This part of the report searches 14 films that contain tin for one with a work function of 4.408 eV, within 0.040 eV, and the work function of each candidate is calculated in turn with PBE in the unnamed plane-wave code.

The following table summarises the mean nearest-neighbour distance of each candidate as known from earlier calculations.

```
candidate           crystal structure                     film  mean nearest-neighbour distance (Å)
TaSi2SnC2(11-20)                 P3m1                    4.7 Å                                 2.00
Cu3AuSn4(010)                    C2/m                    4.3 Å                                 2.59
AuPdGe4Sn4(010)                     –  12 Å, Ge at the surface                                 2.75
Si2GeSn(110)                   P4/mmm                   13.6 Å                                 2.65
Ti2NiSn(100)                     Ama2                    9.1 Å                                 2.56
HfSnO4(010)                      Cmmm                    3.5 Å                                 2.06
Ni3Sn2(001)                      Pnma                    8.2 Å                                 2.53
SnGeSiC(11-20)                    R3m                    9.4 Å                                 2.07
Ga4AuPtSn4(010)                     –  12 Å, Ga at the surface                                 2.74
PtSi2SnC2(010)                   Imm2                    8.1 Å                                 1.98
Na6ZnSn2(010)                    C2/m                    8.2 Å                                 2.95
Si3GeSnC3(11-20)                 P3m1                    6.8 Å                                 1.95
CuAuSnBi(11-20)                  P3m1                    8.9 Å                                 2.70
Ni2Cu2Ag2SnSb(110)                  –   9 Å, Sb at the surface                                 2.61
```

Among films that contain tin, previous results suggest that when the mean nearest-neighbour distance is larger, the work function is mostly smaller, so this relation was used to select candidates.

The first calculation was done for PtSi2SnC2(010), and the result is 4.967 eV.

This is too high, so the next candidate should have a larger mean nearest-neighbour distance: SnGeSiC(11-20), with a mean nearest-neighbour distance of 2.07 Å, which gives 4.491 eV.

Because the last result is too high, Ni3Sn2(001) was taken next, as its mean nearest-neighbour distance of 2.53 Å is larger, and the calculation gives 4.629 eV.

Against the rule of thumb, Ni3Sn2(001) moved the result further from the target, which shows that the mean nearest-neighbour distance alone does not decide the outcome, and the search goes on. Since the result is too high, I chose a crystal with a larger mean nearest-neighbour distance next, namely Si2GeSn(110) (2.65 Å), and it gives 4.387 eV.

As this falls within the allowed deviation from 4.408 eV, this crystal is the one that was sought, and the search stopped here.